Our task is to find the biaxial strain in its plane at which GaInSe2 (single layer) has a mean nearest-neighbour distance of 2.548 Å, within 0.001 Å. Calculations with PBEsol, run in VASP, will answer it. The choice is restricted to -0.75, 0, +0.75 and +1.5 %, since these are the only settings at which a run can be made.

We begin at 0 % and obtain 2.554 Å. So far the value is too high. Physics gives a clear hint here: stretching a crystal usually moves its atoms apart. Following that hint, we move to −0.75 % and obtain 2.547 Å. This result lies within the tolerance, which completes the search. An exact value of 2.548 Å would lie, by interpolation, at about −0.643 %.